The question is which of 8 films that contain cadmium has a surface energy of 0.351 J/m², within 0.010 J/m². The surface energy is calculated for one candidate at a time with r2SCAN in GPAW 26.7.0.

Earlier calculations provide the mean nearest-neighbour distance for every candidate. These values are given in the following table.

| candidate | crystal structure | film | mean nearest-neighbour distance (Å) |
|---|---|---|---|
| CdTe(11-20) | wurtzite | 11.5 Å | 2.7898 |
| Tl2CdGeTe4(100) | I-42m | 4.2 Å | 2.8750 |
| ZnCd2TeSe2(11-20) | P3m1 | 8.8 Å | 2.5385 |
| MgCdHgTe3(010) | Imm2 | 4.6 Å | 2.7499 |
| MgCdSeS(11-20) | P3m1 | 6.3 Å | 2.4558 |
| Cd2PCl(11-20) | P3m1 | 8.6 Å | 2.5006 |
| CdO(110) | rock salt | 8.3 Å | 2.2862 |
| Cd2SeS(100) | Pmn2_1 | 4.2 Å | 2.4941 |

Earlier results show a trend for films that contain cadmium: those with a larger mean nearest-neighbour distance mostly have a lower surface energy. Candidates are chosen with this in mind.

The first calculation concerns ZnCd2TeSe2(11-20). Its surface energy comes out at 0.338 J/m².

The result lies below the target. Moving to a smaller mean nearest-neighbour distance, the next candidate is Cd2PCl(11-20) (2.5006 Å), which gives 0.232 J/m².

With Cd2PCl(11-20), the search moved away from the target rather than toward it, in contradiction to the rule of thumb. Evidently more than the mean nearest-neighbour distance is involved. The search is carried on from here. To bring the result up, a candidate with a smaller mean nearest-neighbour distance is needed. The next calculation is for MgCdSeS(11-20), with a mean nearest-neighbour distance of 2.4558 Å, and gives 0.491 J/m².

The straight line defined by the two most recent results reaches the target at a mean nearest-neighbour distance near 2.4800 Å. Accordingly, Cd2SeS(100) is calculated next, its mean nearest-neighbour distance of 2.4941 Å being the closest among those left. The result is 0.347 J/m².

This lies within the tolerance, and the crystal is accordingly the one being looked for.